Which of the films that contain nickel has the wanted work function

Using GPAW 26.7.0 with LDA, the work function is calculated for one of 11 films that contain nickel after another, until one comes within 0.02 eV of 4.60 eV.

Earlier calculations already give the mean nearest-neighbour distance for every candidate, as listed here.

| candidate | crystal structure | film | mean nearest-neighbour distance (Å) |
|---|---|---|---|
| Al4NiCu2Ag(110) | – | 8 Å, Ni at the surface | 2.386 |
| CoNiSiGe(110) | P4mm | 4.4 Å | 2.285 |
| Ni2SiGe(010) | P2_1/m | 10.1 Å | 2.250 |
| ZnGaNiBi(11-20) | P3m1 | 6.1 Å | 2.418 |
| NbNiSi(110) | half-Heusler | 3.9 Å | 2.326 |
| MnAl2Ni(110) | P4/mmm | 5.9 Å | 2.422 |
| NiPtGe2(010) | Pmc2_1 | 17.8 Å | 2.368 |
| Co2NiGe2(11-20) | P3m1 | 3.8 Å | 2.330 |
| In3Ni2(0001) | P-3m1 | 5.2 Å | 2.617 |
| NiAs2(100) | Pnnm | 7.0 Å | 2.254 |
| NiPdSiGe(010) | Pmn2_1 | 16.6 Å | 2.337 |

Earlier results for films that contain nickel show that those with a larger mean nearest-neighbour distance mostly have a smaller work function, which helps guide the choice.

The search starts with NiAs2(100), which gives 5.06 eV. Since the result is above the target, a crystal with a larger mean nearest-neighbour distance comes next. Al4NiCu2Ag(110), at 2.386 Å, gives 3.94 eV. A linear estimate based on the last two results gives a mean nearest-neighbour distance of about 2.308 Å. Since NbNiSi(110) is nearest among those left, at 2.326 Å, it is calculated next and gives 4.60 eV. The result falls within the tolerance, so this crystal is the answer and no more candidates need checking.